At what biaxial strain in the (11-20) plane does the band gap of Zn2CdS3 (P3m1) reach 3.03 eV, to within 0.01 eV? We answer this with PBE0@PBE calculations in GPAW. Note for reference: the atomic positions and cells were relaxed with PBEsol before these calculations were run. Calculations are available only at 0, +0.8, +1.6 and +2.4 %, so the answer has to be one of these settings.

The search opens with a run at 0 %, which gives 3.31 eV.

The first run used a setting at the end of the available range, and its result was too high. Only settings on one side therefore remain, and the next to try is +1.6 %, which gives 3.13 eV.

The linear estimate from the last two runs is about +2.49 %. The nearest setting we can use is +2.4 %, giving 3.03 eV.

That settles it: +2.4 % gives 3.03 eV, close enough to 3.03 eV.